We seek, among 14 point defects in crystals that contain magnesium, a crystal whose defect formation energy is 7.34 eV to within 0.30 eV. Each candidate is calculated in turn using r2SCAN+D4 in the unnamed code.

From earlier calculations, the candidates have the following maximum shift of a host atom:

| candidate | crystal structure | defect | max. shift of a host atom (Å) |
|---|---|---|---|
| MgZnSiO4 | Imma | Zn vacancy, cell of 27 atoms | 0.1 |
| Mg3ZnO4 | Cmmm | Zn vacancy, cell of 31 atoms | 0.1 |
| Mg2Zn5O7 | R3m | Li interstitial, cell of 43 atoms | 0.2 |
| MgCd5S6 | P3m1 | Cd vacancy (site 5 of 5), cell of 47 atoms | 0.2 |
| MgZnCdTe3 | P3m1 | Zn-on-Cd antisite, cell of 24 atoms | 0.2 |
| Mg3Zn2O5 | R-3m | O vacancy (next to 6 Mg), cell of 39 atoms | 0.0 |
| MgCdS2 | P3m1 | Cd vacancy, cell of 35 atoms | 0.1 |
| MgZn3O4 | P3m1 | Zn interstitial, cell of 33 atoms | 0.8 |
| MgZn3Cd2O6 | Cm | O vacancy (site 1 of 6), cell of 35 atoms | 0.3 |
| MgZnCdO3 | P3m1 | Cd vacancy, cell of 23 atoms | 0.1 |
| MgCdSe2 | R3m | Se vacancy (next to 3 Cd and 1 Mg), cell of 27 atoms | 0.6 |
| NaMgF3 | Pnma | O interstitial, cell of 41 atoms | 1.1 |
| MgIn2O4 | spinel | O vacancy, cell of 27 atoms | 0.3 |
| MgZnO2 | R-3m | O vacancy (next to 6 Mg), cell of 31 atoms | 0.0 |

Earlier results for point defects in crystals that contain magnesium show that those with a larger maximum shift of a host atom mostly have a lower defect formation energy. This guides the choice of the next candidate. For the O vacancy in MgZn3Cd2O6, the first candidate, the calculation gives 2.64 eV. The result falls short of the target. We therefore choose the O vacancy in Mg3Zn2O5, whose maximum shift of a host atom is smaller (0.0 Å), and obtain 7.49 eV. This crystal is the one sought, and the search ends.